### Adjustment of biaxial strain in the (110) plane for a prescribed product of resistivity and mean free path of Al2Pt (antifluorite)

The biaxial strain in the (110) plane at which the product of resistivity and mean free path of Al2Pt (antifluorite) comes to 8.16 ×10⁻¹⁶ Ω m², within 0.01 ×10⁻¹⁶ Ω m², is sought. Calculations were performed with PBEsol in the unnamed plane-wave code. No settings other than 0, +0.8, +1.6 and +2.4 % were considered in the calculations.

The value obtained in the first run, at +0.8 %, is 8.18 ×10⁻¹⁶ Ω m². This is too high, and the direction cannot be told from one run, so a second run is made at 0 %, giving 8.15 ×10⁻¹⁶ Ω m². The target 8.16 ×10⁻¹⁶ Ω m² is thereby reached within the tolerance, and no further runs were made. Interpolation between the runs places the exact value of 8.16 ×10⁻¹⁶ Ω m² at about +0.267 %.